# Strain normal to the plane of AlP (zinc blende) as a function of biaxial strain in the (110) plane

AlP (zinc blende): the biaxial strain in the (110) plane that gives a strain normal to the plane of -0.4 % within 0.1 % is sought. Each run uses GFN1-xTB in tblite. The available settings are -1, -0.5, +0.5 and +1 %, and no others can be run.

Starting at -0.5 %: 0.3 %.

As a crystal that is stretched in a plane usually gets thinner across it, a value that is too high calls for a step toward +1 %. That run gives -0.6 %.

Straight-line estimate: +0.67 %. Next run at +0.5 %, the nearest available, returns -0.3 %.

This result is close enough to -0.4 %, and the search ends.

Below is each run from this entry, listed in the order it was made.

| strain (%) | normal strain (%) |
|---|---|
| -0.5 | 0.3 |
| 1 | -0.6 |
| 0.5 | -0.3 |